Which share of Sb replaced by Sc gives BiSb3Te4Se2 (Pm) the density we want

Using PBE in CP2K, we look for the share of Sb replaced by Sc at which BiSb3Te4Se2 (Pm) reaches a density of 5.32 g/cm³, allowing 0.04 g/cm³ either way. The available settings are 0, 33.3, 66.7 and 100 %, and no others can be run.

At 33.3 %, the first calculation gives 5.81 g/cm³. The value is too high, but one run does not show the direction. We try 100 % next and get 5.34 g/cm³. That meets the target: at 100 % we get 5.34 g/cm³, close enough to 5.32 g/cm³. It took two runs in total.